**Finding a crystal with the right density of states near the Fermi level among crystals that contain ruthenium**

Which of these 13 crystals that contain ruthenium has a density of states near the Fermi level of 0.49 states/eV per atom? We accept anything within 0.02 states/eV per atom and check candidates one by one with LDA calculations in FLEUR MaX-R8.1. The crystal structures were relaxed beforehand with r2SCAN, and these calculations start from those structures.

To guide the choice we have the mean atomic mass for all candidates, as listed here.

```
candidate     structure  mean atomic mass (u)
La2AlRuO6           R-3                 50.19
AlRu          CsCl type                 64.03
Pd3Ru        Cu3Au type                105.08
IrRu5WMo           Amm2                122.17
Al4Ir2Ru2Mo        P3m1                 87.83
RhRu9             P-6m2                101.25
TiAlRu2          P4/mmm                 69.25
ZrHfTiRuN4         P2/m                 59.33
NiRu2              Immm                 86.94
NbAlRu2         Heusler                 80.51
Al3Ni2Ru         P4/mmm                 49.90
ZrRuP             P-62m                 74.42
RhRu3              Pmm2                101.53
```

To choose the next candidate, we lean on earlier results for crystals that contain ruthenium, which show that those with a higher mean atomic mass mostly have a higher density of states near the Fermi level.

1. We start with Pd3Ru, and its density of states near the Fermi level comes out as 1.59 states/eV per atom.
2. Too high. Al3Ni2Ru, whose mean atomic mass is 49.90 u, is lower in mean atomic mass and gives 0.37 states/eV per atom.
3. Linearly, the last two results point to a mean atomic mass near 55.33 u. The closest candidate still open is ZrHfTiRuN4 at 59.33 u, which gives 0.69 states/eV per atom.
4. From the last two results, a straight line says we need a mean atomic mass of roughly 53.44 u. Among the remaining crystals, La2AlRuO6 is nearest with 50.19 u. Its result is 0.50 states/eV per atom.

This is the crystal we were looking for, so the search ends here.